## Locating a wanted band gap among crystals of three elements

Which of the 11 crystals of three elements reaches a band gap of 2.474 eV, within 0.100 eV, follows from calculations with rev-vdW-DF2 in Quantum ESPRESSO, run for one candidate at a time. Each candidate already has a calculated formation energy from earlier work, listed here:

| candidate | structure | formation energy (eV/atom) |
|---|---|---|
| WMo3S8 | P-6m2 | -1.02 |
| MgSiF6 | P4/mmm | -3.08 |
| Ge2SeS | R-3m | -0.30 |
| GeSn4C3 | P6_3mc | 0.75 |
| BSbP2 | P-3m1 | 0.05 |
| In3Sb2N | Immm | 0.17 |
| Ge2NCl | Pmn2_1 | -0.25 |
| CdPbS2 | Amm2 | -0.50 |
| Pb2Bi2Te5 | P-3m1 | -0.25 |
| SnPbF4 | C222_1 | -2.41 |
| ScAlSe3 | P3m1 | -1.29 |

Among crystals of three elements, a higher formation energy mostly goes with a smaller band gap, according to earlier results. The search uses this to choose candidates. The first result, for Pb2Bi2Te5, is 0.000 eV. The result falls short of the target. The search moves to a lower formation energy and takes SnPbF4 (-2.41 eV/atom), which gives 3.280 eV. The value is too high, so WMo3S8, with a higher formation energy of -1.02 eV/atom, comes next and gives 0.836 eV. The value is too low, so ScAlSe3, with a lower formation energy of -1.29 eV/atom, comes next and gives 1.218 eV. After four runs, the search stops with no crystal found. The results and the guiding rule give the wanted crystal a formation energy between -2.41 eV/atom and -1.29 eV/atom, yet none of the untried candidates lies there. SnPbF4 comes closest, with 3.280 eV.